The task is to find the strain along [100] under uniaxial stress at which the volume per atom of Si4GeSnN8 (Pm) reaches 11.485 Å³, within 0.010 Å³. This is answered by calculations with PET-OMAD-S in UPET. Only the settings -2.4, -1.2, 0, +1.2 and +2.4 % are available for the runs.

Starting at 0 %, the calculation gives 11.645 Å³. It is known that stretching a crystal usually gives it more volume. As the value so far is too high, the next setting lies on the side this indicates, and the run at -1.2 % gives 11.567 Å³.

The straight line through the two most recent results meets the target at roughly -2.5 %. At -2.4 %, the nearest setting available, the result is 11.489 Å³. At -2.4 %, the value of 11.489 Å³ meets the target of 11.485 Å³, and the search is complete after three runs.

All of the runs discussed above appear in the following table, in chronological order.

| strain (%) | volume per atom (Å³) |
|---|---|
| 0 | 11.645 |
| -1.2 | 11.567 |
| -2.4 | 11.489 |